We look for the biaxial strain in the (100) plane that gives SrCu2O2 (I4_1/amd) a density of 5.592 g/cm³, within 0.010 g/cm³, using r2SCAN calculations in VASP. The available runs cover -1.5, 0, +1.5 and +3 % and nothing in between.

Starting from +1.5 %, the calculation gives 5.506 g/cm³. The value so far is too low. Since stretching a crystal usually lowers its density, the next setting to try is 0 %, which gives 5.590 g/cm³. This lies close enough to the target to end the search.